**Search among tin-doped crystals for a wanted change in volume per atom**

This search went through 12 tin-doped crystals to find one with a change in volume per atom of 1.35 %, within 0.10 %, with the change in volume per atom obtained for each candidate in turn from r2SCAN calculations in the unnamed code. The table below gives the distance to the site's neighbours for each candidate, taken from calculations made earlier.

| candidate | crystal structure | defect | mean distance to neighbours (Å) |
|---|---|---|---|
| Bi | R-3m | Sn-doped, cell of 32 atoms | 3.289 |
| InPd3 | I4/mmm | Sn-doped, cell of 32 atoms | 2.829 |
| ScTlS2 | P6_3/mmc | Sn-doped, +1% biaxial strain in the (0001) plane, cell of 32 atoms | 2.645 |
| TiAl2O5 | Cmcm | Sn-doped, cell of 48 atoms | 2.036 |
| Al7As5P2 | R3m | Sn-doped, cell of 42 atoms | 2.611 |
| Al5HO8 | P6_3mc | Sn-doped, cell of 28 atoms | 2.190 |
| Sc3InN4 | C2/m | Sn-doped, cell of 48 atoms | 2.236 |
| Ca3Ga8 | Immm | Sn-doped, cell of 33 atoms | 2.595 |
| TaWMo2N4 | P-6m2 | Sn-doped, cell of 32 atoms | 2.394 |
| TiNb3N4 | P-6m2 | Sn-doped, cell of 32 atoms | 2.302 |
| Mg2SiO4 | spinel | Sn-doped, cell of 56 atoms | 1.948 |
| GaAlN2 | P3m1 | Sn-doped, cell of 32 atoms | 2.107 |

The choice of the next candidate followed earlier results for tin-doped crystals, in which a larger distance to the site's neighbours was mostly accompanied by a smaller change in volume per atom. The first candidate was Sn-doped GaAlN2, whose change in volume per atom came out at 3.57 %. The result was above the target, and we moved to a larger distance to the site's neighbours with Sn-doped Ca3Ga8 (2.595 Å), which gave 1.42 %. That result matched 1.35 % within the tolerance, so the search stopped after two runs.